Choosing the biaxial strain in the (0001) plane that gives WMoSe2S2 (P-6m2) its target mean nearest-neighbour distance

Task: determine the biaxial strain in the (0001) plane for which the mean nearest-neighbour distance of WMoSe2S2 (P-6m2) equals 2.457 Å to within 0.001 Å, using rev-vdW-DF2 calculations in VASP. We may carry out runs at -3.6, -2.4, -1.2 and 0 % and at no intermediate or additional settings.

The first run, at 0 %, gives 2.478 Å. At present the value is too high. It is known that stretching a crystal usually moves its atoms apart, so the search moves to −2.4 %. This gives 2.464 Å. A straight line through the two latest results meets the target near −3.6 %, so the next run is at −3.6 %: 2.457 Å. This is within the tolerance of the target, so the search ends here.